# Search for a target density among crystals of space group P4/mmm

For 12 crystals of space group P4/mmm, the question is which one reaches a density of 3.068 g/cm³ within 0.200 g/cm³. One candidate after another is calculated with PBE, using VASP 6.6.1. Known values of the mean atomic mass for all candidates appear in the table below.

\begin{tabular}{lr}
\hline
candidate & mean atomic mass (u) \\
\hline
Sc4SiS2 & 39 \\
ZrAgW & 128 \\
SmInO & 94 \\
YAl3N4 & 28 \\
Ti5Si & 45 \\
MgCd2SeS2 & 65 \\
TiSn2Te4 & 114 \\
In2S & 87 \\
Al4Co3Ni & 43 \\
RbAgBr2 & 88 \\
Ta4H3 & 104 \\
TaO & 98 \\
\hline
\end{tabular}

For crystals of space group P4/mmm, earlier results indicate that the density is mostly higher where the mean atomic mass is higher. This trend guides the choice.

The first candidate is Ti5Si, with a calculated density of 3.872 g/cm³. Too high a result leads to Sc4SiS2, a candidate with a lower mean atomic mass (39 u). The calculation gives 3.156 g/cm³. With this value inside the tolerance, the search is complete after two runs.